For TaWN2 (P-6m2), the share of N replaced by O that gives a lattice parameter a of 2.8920 Å, within 0.0006 Å, is sought here with PET-OMAD-S in UPET. Calculations can be carried out only at the following settings: 0, 5.56, 12.5 and 25 %.

Starting at 25 %, the result is 2.8730 Å. Because the opening run used the extreme setting and fell short of the target, the remaining options all lie on one side of it. Next in line is 5.56 %, with a result of 2.8901 Å. A run further on, at 0 %, follows because the last step went the right way but stopped short. It gives 2.8917 Å. That result lies within the tolerance, so the search stops here after three runs.